### Selecting among crystals that contain aluminium a crystal with a prescribed minimum direct gap

Among 10 crystals that contain aluminium, one is sought whose minimum direct gap equals 0.9 eV within 0.1 eV. The candidates are calculated one after the other with LDA in SIESTA. Before these calculations, the structures were relaxed with r2SCAN.

Already known for all candidates is the mean atomic mass, listed in the table below.

```
candidate,structure,mean atomic mass (u)
Al2In6AsP7,P3m1,65
BaAl2B2O7,R32,27
ScAlN2,Pna2_1,25
Al5In3P8,P3m1,45
SrHfAl2O6,R32,42
Al2B3P2N3,Cm,19
AlGaInN3,P6_3mc,42
Al5In3N8,P3m1,37
Al3GaSb4,R3m,80
Al5In3As8,P3m1,67
```

Among crystals that contain aluminium, the minimum direct gap has in earlier results mostly fallen as the mean atomic mass rises, and the search is guided accordingly. The first candidate is AlGaInN3, whose minimum direct gap comes out as 1.1 eV. The value is too high. Taking Al5In3P8 next, whose mean atomic mass is 45 u and thus higher, gives 1.3 eV. The value for Al5In3P8 departs from the target, contrary to expectation from the mean atomic mass. Other factors evidently play a part. The search proceeds. To lower the result, the search moves to a higher mean atomic mass: Al2In6AsP7, with 65 u, gives 0.9 eV. This crystal therefore satisfies the condition, and the search ends after three runs.